A search for a given maximum zone-centre phonon frequency without LO shift among crystals of space group C2/m

In this exercise, the maximum zone-centre phonon frequency without LO shift of 11 crystals of space group C2/m is calculated one at a time with MACE-MPA-0 in MACE 0.3.16 until one comes within 20.00 cm⁻¹ of 263.08 cm⁻¹. Before starting, look at the volume per atom of the candidates, which earlier calculations provide:

```
candidate	volume per atom (Å³)
KBaFe4As4	19.462
Mn2Co4NiPdO8	10.930
Li3V2SbO6	10.663
TiNbAl6	15.509
NiRuSi4	14.100
CdCu2SnO4	14.747
Pb6SeS5	27.760
HfTi2SiO8	10.392
Ta2Nb3C5	11.342
NbW2Mo2	16.297
Zr2Hf3TiN6	11.586
```

In earlier results for crystals of space group C2/m, crystals with a larger volume per atom mostly show a lower maximum zone-centre phonon frequency without LO shift. That is the rule used here to select candidates.

As a first candidate, Pb6SeS5 gives 204.89 cm⁻¹.

Since the result is too low, we pick a crystal with a smaller volume per atom, namely KBaFe4As4 (19.462 Å³), and get 276.62 cm⁻¹.

Since the result lies within the tolerance, the search is over and this crystal is the one sought.